Calculations with PBEsol in VASP 6.6.1 are used to find the biaxial strain in the (100) plane that brings the mean nearest-neighbour distance of Zr2Hf2NbC3N2 (Imm2) to 2.17 Å, within 0.01 Å. Calculations can be done at -4.5, -3, -1.5 and 0 % and at no other setting.

A first calculation at 0 % yields 2.26 Å. It is known that stretching a crystal usually moves its atoms apart. With the current value too high, the search continues at -1.5 %, which yields 2.24 Å. The last step went the right way but not far enough, so the next run is at -4.5 %, further on. It gives 2.17 Å. This is within the tolerance, and the search ends.